The target was an in-plane stress of -0.8 GPa, within 0.1 GPa, for Fe2PdRu (P4/mmm), to be reached by choosing the biaxial strain in the (100) plane. The calculations were done with PBEsol in VASP. The calculations could be set up only at the following settings: -1.5, -0.75, +0.75 and +1.5 %.

The search began at -0.75 %, which gave -0.5 GPa. The last value was too high. The next setting, -1.5 %, was taken from the side indicated by the fact that more stretching needs more tensile stress, and the run gave -0.8 GPa. The result matched the target of -0.8 GPa within the tolerance, and no further runs were made.